The question addressed was which of 15 crystals that contain indium attains a volume per atom of 22.235 Å³, within 0.400 Å³. The volume per atom was calculated successively for single candidates, using PBEsol with the unnamed plane-wave code.

The mean atomic mass, already known for each candidate, is listed in the following table.

| candidate | mean atomic mass (u) |
|---|---|
| InCuSeS (C2) | 72.3 |
| ZnAlInO4 (Imma) | 38.7 |
| InCu5 (R32) | 72.1 |
| Sc2AlInO6 (P-6m2) | 32.8 |
| Ga3In5Ir4 (P-43m) | 129.3 |
| Al3InAs2N2 (C2) | 46.7 |
| K2Ga3In3 (R3m) | 79.0 |
| AlGa3In2N6 (P31m) | 45.8 |
| In2AsN (P-4m2) | 79.6 |
| ZnIn2Ni (P-3m1) | 88.4 |
| YAl2InN4 (P-42m) | 39.2 |
| Sc3In2N5 (C2/m) | 43.5 |
| Sc3Al3In5BN12 (P31m) | 40.4 |
| InAgAuSb (P3m1) | 135.4 |
| Na5In3O4 (C2/m) | 43.6 |

Among crystals that contain indium, a higher mean atomic mass has mostly been found together with a larger volume per atom in earlier results. The choice of the next candidate is guided by this.

1. For YAl2InN4, calculated first, the result was 13.291 Å³.
2. The value falls short of the target. Accordingly, In2AsN, whose mean atomic mass is higher at 79.6 u, was calculated next and yielded 20.957 Å³.
3. A linear estimate from the last two results placed the target at a mean atomic mass of about 86.3 u. The nearest candidate left was ZnIn2Ni (88.4 u), which gave 18.757 Å³.
4. Contrary to the rule of thumb, the result for ZnIn2Ni departed from the target. The mean atomic mass alone is thus insufficient as a guide, and the search was continued. Since the last result was too low, a candidate with a higher mean atomic mass was taken. For Ga3In5Ir4 (129.3 u), 19.568 Å³ was obtained.
5. A result below the target was obtained, so InAgAuSb was selected, having a higher mean atomic mass of 135.4 u. The calculation gave 22.451 Å³.

The target of 22.235 Å³ is thus met within the tolerance, and the search is concluded after five runs.